This search looks for the biaxial strain in the (001) plane at which the minimum direct gap of MgZnF4 (Cmmm) equals 4.855 eV within 0.010 eV. Each run is a WC calculation in FLEUR. Before these calculations, I relaxed the crystal structures with PBE. Only the following settings can be used for a run: -2, -1, 0, +1 and +2 %.

My first run is at 0 % and gives 4.803 eV. That is too low, and one run does not tell me which way to go, so I make a second run at +1 %. It gives 4.748 eV. A linear estimate from the last two runs puts the target near -0.9 %, so I run at -1 %, the closest setting available. It gives 4.856 eV. This result is close enough to the target of 4.855 eV, and I end the search after three runs.